### Finding a crystal with a given shear modulus among crystals that contain lutetium

The search covers 8 crystals that contain lutetium, with the goal of a shear modulus of 23 GPa within 3 GPa. One candidate at a time is calculated with PBEsol, run in VASP 6.6.1. The mean nearest-neighbour distance of each candidate is already known from earlier calculations and is listed in the table below.

| candidate | mean nearest-neighbour distance (Å) |
|---|---|
| Lu2AlGaO6 (R3) | 1.99 |
| LuYO3 (P-3m1) | 2.23 |
| LuTlS2 (R-3m) | 2.79 |
| LuNbSi2O8 (I-4m2) | 1.71 |
| LuScAl2O6 (Fm-3m) | 1.96 |
| LuTlTe2 (R-3m) | 3.11 |
| LuInO3 (R-3c) | 2.07 |
| LuTlSe2 (R-3m) | 2.91 |

In earlier results for crystals that contain lutetium, candidates with a larger mean nearest-neighbour distance have mostly had a lower shear modulus. This is used here to narrow the choice. We begin with LuTlS2, for which the calculation gives 31 GPa. The value is above the target. The next candidate therefore has a larger mean nearest-neighbour distance: LuTlSe2, at 2.91 Å, gives 28 GPa. A straight line through the last two results puts the target at a mean nearest-neighbour distance of about 3.11 Å. Of the crystals left, LuTlTe2 comes nearest (3.11 Å), and it gives 23 GPa. The result falls within the tolerance, so this crystal is the one sought, found after three runs.